Our goal is a crystal with a band gap of 3.5 eV, within 0.1 eV, among 8 single layers that contain fluorine. With PBE in CP2K, we calculate one candidate at a time until we find one. From earlier calculations we know the mean nearest-neighbour distance of each candidate, and these values are collected in the table that follows.

| candidate | mean nearest-neighbour distance (Å) |
|---|---|
| BaIF | 3.02 |
| CdF2 | 2.29 |
| ZrF2 | 2.27 |
| Zr3Cl2F4 | 2.35 |
| BaSrI2F2 | 2.89 |
| PbF2 | 2.51 |
| SrIF | 2.85 |
| Hf2BrN2F | 2.29 |

Earlier results for single layers that contain fluorine show that those with a larger mean nearest-neighbour distance mostly have a larger band gap, and we use this to guide the choice of candidates.

Our first choice is Zr3Cl2F4. Its band gap is 1.3 eV. That falls short of the target, so we move to BaSrI2F2, which has a larger mean nearest-neighbour distance of 2.89 Å. The calculation gives 4.4 eV. Since we are above the target, the next candidate should have a smaller mean nearest-neighbour distance. We choose PbF2, whose mean nearest-neighbour distance is 2.51 Å, and get 3.5 eV. This is the crystal we wanted, found after three runs.